We look for the biaxial strain in the (10-10) plane that gives AlGaSbP (R3m) a mean nearest-neighbour distance of 2.4616 Å, to within 0.0030 Å, using PBEsol in the unnamed code. We can run the calculations only at -3, -1.5, 0, +1.5 and +3 %.

Starting point 0 %. Result: 2.4370 Å. The value so far is too low. Since stretching a crystal usually moves its atoms apart, the next run moves to +1.5 %, which gives 2.4499 Å.

Drawing a straight line through the last two points puts the target near +2.9 %. At +3 %, the nearest option, we obtain 2.4631 Å. That is within the tolerance. The search takes three runs in total.